A search for a wanted density of states near the Fermi level among films that contain iridium

This search covers 12 films that contain iridium. The target density of states near the Fermi level is 0.78 states/eV per atom, with a tolerance of 0.02 states/eV per atom. One candidate at a time is calculated with r2SCAN, using VASP 6.6.1. The following table lists the mean nearest-neighbour distance of the candidates. Each value is taken from earlier calculations.

| candidate | crystal structure | film | mean nearest-neighbour distance (Å) |
|---|---|---|---|
| MgIr2Si(110) | Heusler | 8.4 Å | 2.53 |
| IrW(100) | Pmma | 4.4 Å | 2.59 |
| Al2RhIr(110) | P4/mmm | 6.3 Å | 2.55 |
| GaNiIrBi(100) | Pmn2_1 | 3.9 Å | 2.42 |
| NiIrSi4(11-20) | R-3m | 5.9 Å | 2.32 |
| IrMo(001) | Pmma | 19.2 Å | 2.71 |
| IrRu3(100) | Imm2 | 8.1 Å | 2.57 |
| PdIrGe2(010) | Pmc2_1 | 6.2 Å | 2.45 |
| NiIrSi2(100) | Pmn2_1 | 6.9 Å | 2.29 |
| TiIrSi2(001) | P2_1/m | 18.1 Å | 2.42 |
| IrWO4(010) | Cmmm | 10.0 Å | 1.96 |
| Al2CuIr(110) | Cmme | 6.4 Å | 2.51 |

We use a rule from earlier results for films that contain iridium. In these crystals, the density of states near the Fermi level mostly rises with the mean nearest-neighbour distance. So a larger mean nearest-neighbour distance points to a higher density of states near the Fermi level.

The first crystal tried is MgIr2Si(110). The result is 0.46 states/eV per atom. This is below the target. A larger mean nearest-neighbour distance should help. IrMo(001) has a mean nearest-neighbour distance of 2.71 Å, and its result is 0.77 states/eV per atom. The result lies within the tolerance. So this is the crystal sought.